## Which of the crystals that contain scandium has the wanted Young's modulus

Goal: which of 17 crystals that contain scandium has a Young's modulus of 252 GPa, within 10 GPa? Young's modulus calculated one candidate at a time, with SevenNet-l3i5 in SevenNet.

The table lists the volume per atom for each candidate. These values come from earlier calculations.

| candidate | structure | volume per atom (Å³) |
|---|---|---|
| Ba2ScBiO6 | P4/mmm | 15.540 |
| Sc3ZnO | Pm-3m | 16.845 |
| ScInO3 | R-3 | 12.612 |
| YSc2GaN4 | I4/mmm | 12.052 |
| Sc3AlN4 | Pm | 12.760 |
| Sc2AlGa3N6 | P2/m | 10.242 |
| Sc2AlGaAs4 | Amm2 | 26.570 |
| ScIn3 | Cu3Au type | 23.338 |
| La3ScO6 | R3 | 15.988 |
| Sc2TaNbRu4 | P4/nmm | 16.210 |
| Sc3CdC | Pm-3m | 19.015 |
| Sc2ZrAs2S2 | Pmmm | 21.573 |
| ScAgO2 | R-3m | 14.217 |
| Sc2AsPO8 | I-4m2 | 11.435 |
| Sc5InN6 | C2/m | 11.775 |
| YSc2In2N5 | P-1 | 12.857 |
| LuScAl2O6 | P-3m1 | 10.999 |

Among crystals that contain scandium, earlier results link a larger volume per atom to a lower Young's modulus in most cases. The choice follows this.

1. First candidate: ScAgO2. Young's modulus: 90 GPa.
2. Under target, so smaller volume per atom next. Candidate Sc2AlGa3N6, volume per atom 10.242 Å³. Result: 250 GPa.

This is the one. We stop here.